### Locating the biaxial strain in the (001) plane at which In2AsP (Pm) reaches a set density

For In2AsP (Pm), we look for the biaxial strain in the (001) plane at which the density equals 5.059 g/cm³ to within 0.004 g/cm³. Each run uses GFN1-xTB in tblite. Calculations can be done at -0.5, 0, +0.5 and +1 % only, which sets the resolution of the answer.

At 0 %, the first result is 5.111 g/cm³. Setting +1 % is tried next and gives 5.056 g/cm³. The choice follows from the last result being too high, since stretching a crystal usually lowers its density.

The result is close enough to 5.059 g/cm³, and no further runs are needed. Between the calculated points, 5.059 g/cm³ itself would fall at roughly +0.945 %.